At which biaxial strain in the (100) plane does the mean nearest-neighbour distance of WP2 (Cmc2_1) attain 2.2407 Å, within a tolerance of 0.0020 Å? This question is addressed by r2SCAN calculations in the unnamed code. The set of settings at which runs were possible comprises -2, -1, 0, +1 and +2 % and no others.

A first calculation is made at 0 %, giving 2.2673 Å. The value obtained so far is too high. Since stretching a crystal usually moves its atoms apart, the next run used −2 %, which gave 2.2406 Å. This falls within the tolerance, and the search is accordingly concluded. From the interpolated results, exactly 2.2407 Å corresponds to a setting of about −1.99 %.